Sought is the share of Se replaced by S that brings the band gap of ZrSe2 (CdI2 type) to 0.624 eV, to within 0.010 eV, as calculated with r2SCAN+D3(BJ) in VASP. At settings other than 0, 25, 50, 75 and 100 %, no runs are possible.

Starting at 25 %, the result is 0.666 eV.

One run cannot tell which way lowers the value, so the next is at 50 %. It gives 0.732 eV.

The straight line through the last two points meets the target near 9 %. Next, then, is 0 %, with 0.597 eV.

Between the neighbouring settings 0 % and 25 % the result passes the target of 0.624 eV, yet both miss the tolerance. So the search ends without a match. 0 % comes closest with 0.597 eV, and a straight line between the two points gives about 10 % for the target.